**Screening crystals that contain oxygen for their mean nearest-neighbour distance**

Which of 10 crystals that contain oxygen has a mean nearest-neighbour distance of 1.839 Å, within 0.030 Å? To find out, the mean nearest-neighbour distance is calculated with optB88-vdW in CP2K 2026.2 for one candidate at a time. Before the search begins, the mean atomic mass is known for all candidates. The values are listed below.

| candidate | structure | mean atomic mass (u) |
|---|---|---|
| MoTe3O12 | R-3 | 41.92 |
| Sc2Ge2O7 | C2/m | 31.56 |
| BiSbTe2O2 | Cmmm | 102.99 |
| Sc3GaO6 | R3 | 30.06 |
| SO2 | Aea2 | 21.35 |
| TaAsO | P2_1/c | 90.62 |
| HfO2 | P4_2/nmc | 70.16 |
| CuO | P4/nmm | 39.77 |
| RbYO2 | R-3m | 51.59 |
| Al2O3 | R-3c | 20.39 |

We know from earlier results that, within crystals that contain oxygen, a higher mean atomic mass usually comes with a larger mean nearest-neighbour distance, and we let this guide the choice. The search opens with TaAsO, which gives 2.208 Å. This is too high, so the next candidate should have a lower mean atomic mass. We take HfO2, with a mean atomic mass of 70.16 u, and obtain 2.054 Å. A straight line through the last two results puts the target at a mean atomic mass of about 41.60 u. Of the candidates left, MoTe3O12 comes nearest, at 41.92 u, and it gives 1.969 Å. Since the value is too high, we choose Sc2Ge2O7, which has a lower mean atomic mass of 31.56 u. The calculation yields 1.823 Å. This value lies within the tolerance of the target, so this crystal is the one we were looking for.